Goal: a maximum zone-centre phonon frequency without LO shift of 148.18 cm⁻¹ (tolerance 2.00 cm⁻¹) for SrSe (rock salt), by adjusting the pressure. Method: PBEsol in VASP 6.6.1. The available settings are limited to 0, 2, 4 and 6 GPa, and I have no runs at any other value.

The first run, at 0 GPa, gave 136.96 cm⁻¹. Because the first result was too low at the extreme setting, only one side of the range is left to search. I took 2 GPa next and obtained 148.86 cm⁻¹.

The result lies within the tolerance of the target, so no further runs are needed. The exact target of 148.18 cm⁻¹ corresponds to roughly 1.89 GPa, interpolated between the runs.